## Finding the biaxial strain in the (001) plane that gives Si3Ge3N8 (Imm2) a set band gap

The task: find the biaxial strain in the (001) plane that gives Si3Ge3N8 (Imm2) a band gap of 3.39 eV, within 0.02 eV. We calculate with mBJ in VASP 6.6.1. r2SCAN provides the relaxed structures. The calculations here start from them. We restrict the search to the settings we can compute, which are 0, +1, +2 and +3 %.

We begin with 0 %. This gives 3.56 eV. The first run used a setting at one end of the range and gave a value that is too high. Only settings on one side remain. The next run therefore uses +2 %, which gives 3.39 eV. This is close enough. We end the search here.